The target is a minimum direct gap of 2.205 eV, within 0.070 eV, among 9 crystals that contain indium. Each candidate is calculated separately with HSE06 in VASP. All structures had first been relaxed, using r2SCAN.

The candidates and their known mean atomic mass are as follows:

| candidate | structure | mean atomic mass (u) |
|---|---|---|
| In5As4P | R3m | 90 |
| ScIn2N3 | Immm | 53 |
| In5AsP4 | R3m | 77 |
| YScInN3 | Imm2 | 48 |
| MgInAsSe | R3m | 73 |
| AlInP2 | I-42d | 51 |
| Sc2GaInSe6 | R3 | 75 |
| MgGaInO4 | R3m | 39 |
| Ba2In2O5 | Ima2 | 65 |

Earlier results for crystals that contain indium show that those with a higher mean atomic mass mostly have lower values of minimum direct gap. This guides the choice. The first candidate is ScIn2N3, with a minimum direct gap of 2.379 eV. This is more than the target, which points toward a higher mean atomic mass. Ba2In2O5, with 65 u, gives 2.195 eV. The search therefore ends here with the crystal sought.